The aim is to find the strain along [110] under uniaxial stress at which SiC (zinc blende) has a volume per atom of 10.553 Å³ to within 0.010 Å³. Each run is a MACE-MPA-0 calculation in MACE 0.3.16. The accessible settings are limited to 0, +1.2, +2.4 and +3.6 %.

At +3.6 %, the first calculation yields 10.775 Å³. The current value is too high. It is known that stretching a crystal usually gives it more volume. Accordingly, +2.4 % comes next and yields 10.702 Å³.

A straight line through the last two runs reaches the target at about 0.0 %. The nearest available setting is 0 %, which gives 10.550 Å³. With the result this close to 10.553 Å³, within the tolerance, no further runs are needed. The search took three runs.